Tuning the volume per atom of In2TeS (Fmmm) by biaxial strain in the (001) plane

Using MACE with MACE-MPA-0, the search determines the biaxial strain in the (001) plane at which the volume per atom of In2TeS (Fmmm) equals 31.535 Å³, within a tolerance of 0.030 Å³. Runs are possible only at the following settings: -1, -0.5, 0, +0.5 and +1 %.

The initial run is made at 0 % and returns 31.176 Å³.
It is known that stretching a crystal usually gives it more volume. With the value so far too low, the workflow continues on the side this indicates and calculates +1 %, which yields 31.526 Å³.
Since the result falls inside the tolerance, the search is complete after two runs.